# Screening crystals of space group R-3m by density

The aim is to find, among 12 crystals of space group R-3m, one with a density of 7.03 g/cm³, within 0.30 g/cm³. Candidates are calculated one by one with PET-OMat-S in UPET.

Known mean atomic masses of the candidates:

| candidate | mean atomic mass (u) |
|---|---|
| Ag4Pt | 125 |
| Al5Ni2 | 36 |
| CoNiC4 | 28 |
| LiBiS2 | 70 |
| SnPb4Se3S2 | 125 |
| K4PbP2 | 61 |
| Na2MgMn3O8 | 26 |
| Si5PbN8 | 33 |
| Co2Ni2Ag | 69 |
| VAgSe2 | 79 |
| SrAs2C | 62 |
| CeSnO4 | 54 |

For crystals of space group R-3m, earlier results show mean atomic mass and density mostly rising together. A higher mean atomic mass therefore points to a higher density.

The first run, on Co2Ni2Ag, yields 9.25 g/cm³. A lower mean atomic mass should lower the result, so Al5Ni2 (36 u) follows and gives 4.22 g/cm³. Linear estimate: a mean atomic mass of about 54 u. Nearest remaining candidate: CeSnO4, at 54 u, giving 7.10 g/cm³. This crystal fits the target, and no further candidates are needed.